Locating a crystal with a given formation energy among crystals of four elements

Among 10 crystals of four elements, we look for one with a formation energy of -2.00 eV/atom, within 0.07 eV/atom. Each candidate is calculated in turn, using PBEsol in GPAW. For reference, the table below lists the mean nearest-neighbour distance of every candidate, taken from earlier calculations.

\begin{tabular}{lr}
\hline
candidate & mean nearest-neighbour distance (Å) \\
\hline
K9Te3H2F (P-3m1) & 2.84 \\
Ni2Ir3RuSi3 (P3m1) & 2.35 \\
Al2GaInSb4 (Cm) & 2.67 \\
Ta3Si3Ge5C (P3m1) & 2.33 \\
CaMgTe2Se8 (I-4) & 2.70 \\
SrMoTeO6 (P312) & 2.02 \\
AlGaTeS2 (Imm2) & 2.35 \\
Lu2VAsO8 (I-4m2) & 1.80 \\
NbCrSe2O10 (P4) & 1.71 \\
InAu2Sn2Sb (P-4m2) & 2.88 \\
\hline
\end{tabular}

The choice is guided by what earlier results show for crystals of four elements, namely that a larger mean nearest-neighbour distance mostly comes with a higher formation energy.

The first candidate is Ta3Si3Ge5C, with a formation energy of 0.41 eV/atom. To bring the value down, we pick Lu2VAsO8, whose mean nearest-neighbour distance of 1.80 Å is smaller. This yields -2.68 eV/atom. Fitting a straight line to the last two results gives a mean nearest-neighbour distance of about 1.92 Å for the target. The best match left is SrMoTeO6, with 2.02 Å, and it gives -1.98 eV/atom. This is the crystal we were looking for, and the search ends here.